The task is to find, among 11 films with (110) faces, one with an ionisation energy of 7.076 eV ± 0.100 eV. Candidates are calculated one by one with HSE06 in VASP. Before these calculations, all crystal structures had been relaxed with PBE. The band gap of each candidate is known from earlier calculations. The table lists it.

```
candidate      crystal structure                     film  band gap (eV)
SiCO4(110)                C222_1                    9.0 Å          6.673
In2BiP(110)                    –   10 Å, P at the surface          0.286
C(110)                   diamond          6.3 Å, H-capped          3.007
PbS(110)               rock salt                    8.5 Å          2.087
In2SbN(110)                    –    9 Å, N at the surface          0.151
AlP(110)             zinc blende                    3.9 Å          3.089
BeS(110)             zinc blende                   15.5 Å          3.767
YSc2AlN4(110)                  –  10 Å, Al at the surface          1.456
CuInS2(110)                I-42d                    7.9 Å          1.671
HfC(110)             zinc blende                   10.7 Å          0.826
CdTe(110)            zinc blende                   11.7 Å          2.010
```

Earlier results for films with (110) faces show that a larger band gap mostly goes with a higher ionisation energy. This guides the choice among the candidates.

The search starts with In2SbN(110), whose ionisation energy is 5.138 eV. This is below the target. A candidate with a larger band gap is needed, and PbS(110) (2.087 eV) is chosen. It gives 5.140 eV. Since this falls short of the target, the search moves to a larger band gap. BeS(110) has 3.767 eV and gives 7.136 eV. This crystal meets the target of 7.076 eV. The search stops here.